# Finding the biaxial strain in the (001) plane that gives HfTiVN3 (I4mm) a chosen density

At what biaxial strain in the (001) plane does the density of HfTiVN3 (I4mm) reach 8.742 g/cm³, to within 0.020 g/cm³? We answer this with PBEsol calculations in the unnamed code. Since calculations could be done at -1.2, 0, +1.2 and +2.4 % only, the question must be answered among these values.

The search opens with a run at 0 %, which gives 8.917 g/cm³. +1.2 % is the next choice: the value is too high, and stretching a crystal usually lowers its density. It yields 8.756 g/cm³. This lies within the tolerance, so 8.742 g/cm³ counts as reached after two runs in total.